**A survey of crystals that contain potassium in search of a wanted formation energy**

Which of 14 crystals that contain potassium has a formation energy of −3.07 eV/atom, within 0.10 eV/atom? We answer this by calculating candidates one by one with r2SCAN in VASP.

The table below lists the volume per atom of each candidate, taken from earlier calculations.

```
candidate    structure  volume per atom (Å³)
KBe2BO3F2         R-3c                 11.59
K2Sr8Si3S5        Fmm2                 30.15
Cs3KAu4          Im-3m                 37.31
KBrF4           I4/mcm                 17.38
KSrTaNbO6        F-43m                 12.96
K2PtBr6          Fm-3m                 30.97
K2HgSnTe2S2       Fmm2                 37.58
K2Pb3P            R-3m                 31.40
KPb2PCl2         P-6m2                 28.95
K2TaBiO6          Amm2                 13.73
K3NaH4            Pmmm                 20.41
K2TaBiO6        P4/mmm                 13.64
K4Mg3NiF12       Im-3m                 12.59
RbKTe3          Cmc2_1                 40.29
```

For crystals that contain potassium, a larger volume per atom mostly goes with a higher formation energy, as earlier results show. We use this to choose among the candidates. For K2Pb3P, the first candidate, the result is −0.20 eV/atom. This is too high, so we turn to a crystal with a smaller volume per atom: KBe2BO3F2, with 11.59 Å³. It gives −3.07 eV/atom. This is the crystal that was sought, so the search ends here.